Which of the crystals of space group P-3m1 that contain molybdenum has the wanted basal-plane Drude plasma energy

Candidates: 8 crystals of space group P-3m1 that contain molybdenum. Wanted: a basal-plane Drude plasma energy of 7.3 eV, tolerance 0.1 eV. The basal-plane Drude plasma energy is computed candidate by candidate with r2SCAN in the unnamed code.

The following table gives the volume per atom of each candidate. All values come from earlier calculations.

```json
[
  {"candidate": "TaMo2", "volume per atom (Å³)": 16.3},
  {"candidate": "RuMo", "volume per atom (Å³)": 14.7},
  {"candidate": "VMoC2", "volume per atom (Å³)": 9.9},
  {"candidate": "WMo2", "volume per atom (Å³)": 15.7},
  {"candidate": "W2Mo", "volume per atom (Å³)": 15.8},
  {"candidate": "HfMo2C3", "volume per atom (Å³)": 11.0},
  {"candidate": "TaMo2C2N", "volume per atom (Å³)": 10.6},
  {"candidate": "Nb2Mo", "volume per atom (Å³)": 17.1}
]
```

Earlier results for crystals of space group P-3m1 that contain molybdenum show a trend. Those with a larger volume per atom mostly have a higher basal-plane Drude plasma energy. This guides the choice of the next candidate. Starting candidate: TaMo2C2N, with 6.6 eV. That is too low. Next comes a crystal with a larger volume per atom: HfMo2C3, at 11.0 Å³. It gives 5.0 eV. Unexpected: HfMo2C3 ends up further from the target. The volume per atom is not the whole story. The search continues. Since the value is too low, the search moves to a larger volume per atom. The choice is TaMo2 (16.3 Å³), which gives 7.3 eV. This is the crystal that was looked for. The search ends here.